Using PBEsol in GPAW, I calculate the density of states near the Fermi level of one candidate at a time until one of 12 films with (010) faces that contain tin reaches 0.52 states/eV per atom, within 0.02 states/eV per atom. Earlier calculations give the mean nearest-neighbour distance of each candidate, listed in the table below.

```
candidate          crystal structure                     film  mean nearest-neighbour distance (Å)
Hf4ZnSn(010)                    C2/m                    7.3 Å                                2.868
BaCaGeSn(010)                      –   9 Å, Ba at the surface                                2.887
Ge2Sn3Pb(010)                   Imm2                   13.4 Å                                2.715
Ni2Pd2Si3Sn(010)                   –  11 Å, Sn at the surface                                2.377
Zn2Al2Sn(010)                      –  14 Å, Sn at the surface                                2.746
Si2Ge2SnC(010)                  Imm2                    5.8 Å                                2.234
InSn(010)                       C2/m                   10.2 Å                                3.165
In2Sn(010)                      C2/m                    6.7 Å                                3.152
Si2GeSnC2(010)                    Cm                    5.1 Å                                1.986
Ca2GeSn(010)                    Amm2                    9.3 Å                                2.874
Ge3Sn3Se4O8(010)                   –   7 Å, Se at the surface                                2.021
Hf3Sn3Se2O10(010)                  –  10 Å, Se at the surface                                2.106
```

Within films with (010) faces that contain tin, the earlier data show that a larger mean nearest-neighbour distance usually means a higher density of states near the Fermi level. This guides which crystal I look at next.

The first candidate is Si2Ge2SnC(010). Its density of states near the Fermi level comes out as 0.35 states/eV per atom. The result lies below the target. Next I take Ge2Sn3Pb(010), with a larger mean nearest-neighbour distance of 2.715 Å, and obtain 0.26 states/eV per atom. I expected Ge2Sn3Pb(010) to come closer, but its result moved away from the target. The mean nearest-neighbour distance is clearly not all that counts, so I continue. Since the value is too low, I choose a crystal with a larger mean nearest-neighbour distance, namely InSn(010) at 3.165 Å. Its result is 0.52 states/eV per atom. With this crystal I have found the one with 0.52 states/eV per atom, after three runs in all.